We look for the strain along [001] under uniaxial stress that brings the maximum atomic spin moment of Ti2TaCrC4 (Cmmm) to 1.453 μB, with a tolerance of 0.006 μB, using PBE calculations in GPAW 26.7.0. Calculations can only be run at the following settings: -2, -1, 0, +1 and +2 %.

A first run at 0 % yields 1.517 μB. The result is above the target. To find which way to go, we make a second run at -1 %, which gives 1.488 μB. A straight line through the last two runs reaches the target at about -2.2 %. The nearest available setting is -2 %, which gives 1.456 μB. This is within the tolerance, so the search stops here.